This memo records a search for the share of Al replaced by In at which Al6WO12 (R-3) has a volume per atom of 11.2 Å³, within 0.2 Å³, using MACE-MPA-0+D3(BJ) in MACE. Only the settings 0, 33.3, 50, 83.3 and 100 % can be run.

The first run, at 83.3 %, gives 12.1 Å³. The value is too high, and the direction of change is not yet known. A second run at 100 % gives 12.7 Å³.

From a straight line through the two latest results, the target falls at roughly 58 %. The closest available setting is 50 %. It yields 11.1 Å³. The result meets the target of 11.2 Å³ within tolerance. The search ends after three runs.